**Which of the crystals of two elements reaches the wanted minimum direct gap?**

We search 14 crystals of two elements for one with a minimum direct gap of 2.71 eV, within 0.20 eV, and calculate the minimum direct gap with PBEsol+D3(BJ) in GPAW 26.7.0 for one candidate at a time. We relax the crystal structures with r2SCAN+D3(BJ) before these calculations. Each candidate comes with a known mean atomic mass, listed below.

| candidate | mean atomic mass (u) |
|---|---|
| CdI2 (P6_3mc) | 122 |
| BeCl2 (Ibam) | 27 |
| BiCl (C2/m) | 122 |
| SiO2 (CdI2 type) | 20 |
| TeBr4 (I4_1/amd) | 89 |
| SiBr4 (P2_1/c) | 70 |
| SnO2 (CdI2 type) | 50 |
| BiBr3 (C2/m) | 112 |
| SiSe2 (Ibam) | 62 |
| BiBr (C2/m) | 144 |
| TeI4 (I4_1/amd) | 127 |
| GaSe (C2/m) | 74 |
| Bi2Te3 (R-3m) | 160 |
| BeTe (R-3m) | 68 |

For crystals of two elements, earlier results show that the minimum direct gap mostly falls as the mean atomic mass rises, with a higher mean atomic mass giving a smaller minimum direct gap. This steers the search.

We start with BeCl2, which gives 6.72 eV. The result is too high, so we move to a crystal with a higher mean atomic mass: BiBr3, with 112 u. It gives 2.61 eV. This crystal is the one the search looks for, so it ends here.